### A search for a given bulk modulus among crystals of space group C2/m that contain oxygen

Which of 9 crystals of space group C2/m that contain oxygen has a bulk modulus of 225.1 GPa, within 5.0 GPa? The bulk modulus is calculated with PET-MAD-S 1.6 in UPET, one candidate at a time. For each candidate, the volume per atom was obtained in earlier calculations. The values are collected here.

| candidate | volume per atom (Å³) |
|---|---|
| WSn2O5 | 16.69 |
| HfSi2GeO8 | 9.30 |
| Sr4VAlO8 | 12.85 |
| Cd2As2O7 | 13.73 |
| BaW2O6 | 15.15 |
| GaCo2CuO4 | 10.04 |
| SrTaNO2 | 13.18 |
| Hf2TiWO8 | 11.76 |
| Ir3WO8 | 10.93 |

For crystals of space group C2/m that contain oxygen, the volume per atom and the bulk modulus mostly move in opposite directions in earlier results, with a larger volume per atom going with a lower bulk modulus. The choice below follows this.

First, HfSi2GeO8 is calculated, giving 264.3 GPa. Too high. A larger volume per atom is needed, so Ir3WO8 (10.93 Å³) is next, giving 234.2 GPa. A straight line through the last two results puts the target at a volume per atom of about 11.42 Å³. Among the candidates left, Hf2TiWO8 comes nearest (11.76 Å³), and it gives 222.1 GPa. Hf2TiWO8 meets the target of 225.1 GPa with 222.1 GPa, after three runs.